Density among crystals that contain tin

The target is a density of 7.59 g/cm³, within 0.20 g/cm³. The candidates are 11 crystals that contain tin. They are calculated one after the other with PBE in VASP 6.6.1. Already known for all candidates is the mean atomic mass, listed here:

<table>
<tr><th>candidate</th><th>structure</th><th>mean atomic mass (u)</th></tr>
<tr><td>Sn3N4</td><td>P31c</td><td>58.9</td></tr>
<tr><td>SiGeSn2O8</td><td>P1</td><td>38.8</td></tr>
<tr><td>NaSnBr2Cl</td><td>P4/mmm</td><td>67.4</td></tr>
<tr><td>SiGe2Sn</td><td>C2/m</td><td>73.0</td></tr>
<tr><td>VCoSn</td><td>half-Heusler</td><td>76.2</td></tr>
<tr><td>Ge2SnTe2Se</td><td>P3m1</td><td>99.7</td></tr>
<tr><td>MgSn7O8</td><td>R3m</td><td>61.5</td></tr>
<tr><td>Cu3Ag3Sn2</td><td>R3m</td><td>94.0</td></tr>
<tr><td>Al2AgSn2Sb</td><td>P-6m2</td><td>86.8</td></tr>
<tr><td>MgCdSn2O4</td><td>Imm2</td><td>54.8</td></tr>
<tr><td>In5PdSn2</td><td>Pmm2</td><td>114.7</td></tr>
</table>

Earlier results for crystals that contain tin show that a higher mean atomic mass mostly goes with a higher density. This guides the choice among these candidates.

The first candidate is SiGe2Sn. Its density comes out at 4.72 g/cm³. The result is below the target, so we pick a crystal with a higher mean atomic mass. This is Ge2SnTe2Se, with 99.7 u. It yields 5.82 g/cm³. Too low. Next comes In5PdSn2, whose mean atomic mass is higher at 114.7 u. Its result is 7.53 g/cm³. Its result meets the target of 7.59 g/cm³. This crystal is the answer.